Search of films with (001) faces that contain selenium for a given ionisation energy

Among 14 films with (001) faces that contain selenium, one with an ionisation energy of 4.8 eV, within 0.1 eV, is sought. Candidates are calculated one at a time with HSE06@PBE in GPAW. The crystal structures were relaxed beforehand with PBE. For each candidate, the band gap from earlier calculations is as follows.

| candidate | crystal structure | film | band gap (eV) |
|---|---|---|---|
| Si2SeO3(001) | – | 7 Å, Se at the surface | 3.54 |
| Mg3Si3Se2O7(001) | – | 7 Å, Se at the surface | 2.01 |
| Hf5Se2O8(001) | – | 13 Å, Se at the surface | 3.36 |
| BiSeCl(001) | Pnma | 11.7 Å | 2.35 |
| NaBiSe2(001) | Fd-3m | 6.0 Å | 2.30 |
| Mg2TeSe(001) | – | 12 Å, Se at the surface | 1.73 |
| CaSe(001) | rock salt | 14.9 Å | 3.33 |
| ZrGeSeO3(001) | – | 11 Å, Se at the surface | 1.19 |
| KNaSe(001) | Pnma | 8.8 Å | 2.57 |
| SnSe2(001) | Fd-3m | 5.5 Å | 1.39 |
| PbSeO3(001) | P2_1/m | 12.8 Å | 4.45 |
| PbSe(001) | rock salt | 15.5 Å | 1.14 |
| CsBSe3(001) | P2_1/c | 6.1 Å | 2.53 |
| KSbSe2(001) | P2/c | 6.3 Å | 1.72 |

The choice is guided by earlier results for films with (001) faces that contain selenium: where the band gap is larger, the ionisation energy is mostly higher as well.

For Mg3Si3Se2O7(001), the first candidate, the ionisation energy is 5.5 eV. Too high. Next is ZrGeSeO3(001), whose band gap is smaller at 1.19 eV, giving 5.2 eV. This is too high, so a crystal with a smaller band gap comes next: PbSe(001), with 1.14 eV. It gives 4.8 eV. This crystal meets the target 4.8 eV within the tolerance and ends the search after three runs.